**Screening crystals that contain lutetium for a given value of mean nearest-neighbour distance**

One candidate at a time, SevenNet-l3i5 calculations in SevenNet 0.13.0 give the mean nearest-neighbour distance of 12 crystals that contain lutetium, with the aim of reaching 1.95 Å within 0.04 Å. The mean atomic mass of each candidate is already known and is listed below.

| candidate | mean atomic mass (u) |
|---|---|
| LuTaO4 (Cmc2_1) | 69.99 |
| LuRh3B (Pm-3m) | 98.90 |
| LaLuIn2O6 (I-42m) | 63.95 |
| CsRbLu2Se4 (P-1) | 110.53 |
| Lu4Zn2CuIr (R-3m) | 135.80 |
| LuPd4P2 (P4_2/mnm) | 94.66 |
| LaLuAl2O6 (P4/mmm) | 46.38 |
| LuYAl2O6 (P-3m1) | 41.38 |
| Lu2BiN (P4/nmm) | 143.23 |
| LaLuAl2O6 (I-42m) | 46.38 |
| Lu4NbAlO10 (Cc) | 61.23 |
| LuScSi2O7 (C2/c) | 35.28 |

Earlier results for crystals that contain lutetium show that those with a higher mean atomic mass mostly have a larger mean nearest-neighbour distance. This guides the choice of the next candidate.

CsRbLu2Se4 is calculated first. Its mean nearest-neighbour distance is 3.01 Å. This is too high, so a crystal with a lower mean atomic mass is next: LuYAl2O6, whose mean atomic mass is 41.38 u. It gives 1.94 Å. The search ends here, as this crystal is the one that was looked for.